This section finds the pressure that gives AlCo (CsCl type) a lattice parameter a of 2.779 Å, within 0.002 Å. All runs used r2SCAN as implemented in VASP. Only 0, 2.5, 5 and 10 GPa are available as settings for the runs.

We started at 0 GPa. This gives 2.821 Å.

It is known that pressure usually shortens the lattice parameters. The result so far was too high, so the next setting was 2.5 GPa. This gave 2.810 Å.

A straight line through the last two runs points to about 9.5 GPa. The run at 10 GPa, the nearest setting, gives 2.779 Å.

This lies within the tolerance, which ends the search after three runs.